rev-vdW-DF2 calculations in Quantum ESPRESSO are run on 15 crystals that contain oxygen, one at a time, until one shows a mean nearest-neighbour distance of 1.208 Å within 0.030 Å. The candidates and their known mean atomic masses:

```
candidate    structure  mean atomic mass (u)
PtSeO             P3m1                    97
LiPO2             P4mm                    17
P2O3             Fd-3m                    22
CdSn3O4             Cm                    67
ZnO           P6_3/mmc                    41
ZnCu2SnO4         P4mm                    47
WSeO             P-6m2                    93
WMoO6           Pmc2_1                    47
SnO             Pmn2_1                    67
PbO        zinc blende                   112
MgH2O2           P-3m1                    12
GeO             Pmn2_1                    44
GeSnO2          Pmc2_1                    56
AgPO3              R3m                    37
Cd3H4O5          P-3m1                    35
```

Earlier calculations on crystals that contain oxygen show mean atomic masses and mean nearest-neighbour distances rising mostly together: a higher mean atomic mass tends to come with a larger mean nearest-neighbour distance. The search relies on this.

WMoO6 is calculated first and gives 1.786 Å. Since the value exceeds the target, we pick MgH2O2, with a lower mean atomic mass of 12 u. Its result is 1.208 Å. With this result, the crystal fits the target of 1.208 Å, and no further candidates are needed. The search took two runs.